## A beginner's guide to choosing among crystals of three elements by minimum optical phonon frequency

Here we search 10 crystals of three elements for one with a minimum optical phonon frequency of 41.73 cm⁻¹, with a tolerance of 3.00 cm⁻¹. Each step is a PET-OMat-S calculation in UPET for a single candidate.

The table below lists the bulk modulus of each candidate, taken from earlier calculations.

| candidate | structure | bulk modulus (GPa) |
|---|---|---|
| BeHg2Te3 | Imm2 | 39 |
| Si8PbC | R3m | 75 |
| Si6GeC7 | R3m | 202 |
| HgPSe2 | R-3m | 58 |
| CdHg5S6 | C2 | 14 |
| Hf2AlCu | P4/mmm | 116 |
| YIn4N5 | I4/mmm | 156 |
| CrCdF4 | I4/mcm | 84 |
| MoGe2C3 | P6_3mc | 174 |
| Ta2CoMo | Heusler | 201 |

When we look at earlier results for crystals of three elements, a higher bulk modulus tends to go with a higher minimum optical phonon frequency. That gives us a sensible way to choose.

1. To begin, we take Hf2AlCu, which gives 85.43 cm⁻¹.
2. We are above the target, so we go to BeHg2Te3, whose bulk modulus of 39 GPa is lower. This gives 24.32 cm⁻¹.
3. If the bulk modulus and the result were linked by a straight line, the target would sit at about 61 GPa. We choose HgPSe2, whose bulk modulus of 58 GPa is closest, and get 42.45 cm⁻¹.

This is within the tolerance of the target, so this crystal is the one we were looking for.